Which pressure brings the band gap of Rb2Te (P6_3/mmc) to 2.640 eV? We accept anything within 0.030 eV. To find out, we run SCAN in VASP. Before these calculations, the crystal structures had been relaxed. The method for that was LDA. The catch is that runs exist for 0, 1.5, 3, 4.5 and 6 GPa and for nothing in between.

The first run is at 0 GPa. It gives 2.297 eV. At the extreme setting used first, the computed value is too low. The remaining settings lie on a single side, and 3 GPa is taken next. It gives 2.624 eV. That result falls inside the tolerance. The search ends here, with two runs in total.